The question is which biaxial strain in the (001) plane gives BaAg2Se2 (I4/mmm) a mean nearest-neighbour distance of 2.953 Å, allowing 0.001 Å. It is settled by PBE calculations in CP2K 2026.2. The data cover the settings -2, -1, 0, +1 and +2 % and no others.

At 0 %, the starting point, the result is 2.942 Å. So far the result is too low, and stretching a crystal usually moves its atoms apart. The search therefore moves to +1 %, which gives 2.947 Å. Drawing a straight line through the two latest results puts the target near +2.2 %. At +2 %, the nearest setting, the result is 2.953 Å. With that, the result lies within the tolerance, and the search stops after three runs.